The task is to find the biaxial strain in the (0001) plane at which WS2 (P6_3/mmc) has a mean nearest-neighbour distance of 2.4094 Å, within 0.0020 Å, using SevenNet-0+D3(BJ) in SevenNet 0.13.0. Calculations are available only at the following settings: 0, +1.5, +3 and +4.5 %.

The first run, at +1.5 %, gives 2.4192 Å. The result is too high, and because stretching a crystal usually moves its atoms apart, the next setting is 0 %. It yields 2.4099 Å. The result meets the target of 2.4094 Å within the tolerance, so no further run is needed. The search took two runs.